The volume per atom of ZrN (rock salt) should come to 11.955 Å³, within 0.007 Å³. The strain along [111] under uniaxial stress that achieves this is sought with PBEsol in VASP 6.6.1. At 0, +1, +2 and +3 % a run is possible, and at no other setting.

The first run, at 0 %, gives 11.809 Å³.
Current value: too low. It is known that stretching a crystal usually gives it more volume. Accordingly, +2 % comes next and gives 11.907 Å³.
From the last two runs, a linear estimate gives roughly +3.0 %. +3 % is the nearest setting on offer, and it yields 11.955 Å³.
That is within the tolerance of the target, so the search ends.

Every run mentioned so far is collected in the following table, first to last.

```
strain (%)  volume per atom (Å³)
0                         11.809
2                         11.907
3                         11.955
```